For Sn (I4_1/amd), we seek the strain along [100] under uniaxial stress at which the mean nearest-neighbour distance equals 3.0533 Å within 0.0007 Å, using r2SCAN calculations in the unnamed plane-wave code. For reference, the available settings are 0, +0.5, +1 and +1.5 %, and no others.

At 0 %, the first calculation yields 3.0401 Å. So far the result is too low, and stretching a crystal usually moves its atoms apart. The search therefore continues with +1 %, and the value becomes 3.0480 Å.

From the last two runs, a linear estimate gives roughly +1.67 %. The next run is at +1.5 %, the nearest available setting, with a result of 3.0536 Å. The value is now close enough to 3.0533 Å, and the search ends after three runs.